At which pressure does the mean nearest-neighbour distance of CsNaPdI2Br4 (I-4m2) come to 2.721 Å, within 0.005 Å? Calculations with r2SCAN+D3(BJ)-ATM in the unnamed plane-wave code are used to answer this. Calculations are available only at the following settings: 0, 1.5, 3 and 6 GPa.

The first run, at 0 GPa, gives 2.828 Å. Because pressure usually brings the atoms closer together, a value that is too high points the search towards 1.5 GPa, where the result is 2.805 Å.

Drawing a straight line through the last two results gives about 7.0 GPa for the target. The run is made at 6 GPa, the nearest available setting, and yields 2.718 Å. The result agrees with the target of 2.721 Å within the tolerance, so the search stops here.